Target: a lattice parameter a of 4.420 Å for CuAg2Sn (Pmm2), within 0.009 Å. Calculations with PET-MAD-S 1.6 in UPET search over pressure. The search is limited to runs at 0, 5, 10, 15 and 20 GPa.

The search starts at 10 GPa and gets 4.488 Å.

So far the result is too high, and pressure usually shortens the lattice parameters. The search therefore moves to 20 GPa: 4.415 Å.

That meets the target of 4.420 Å within tolerance. The search stops here, after two runs.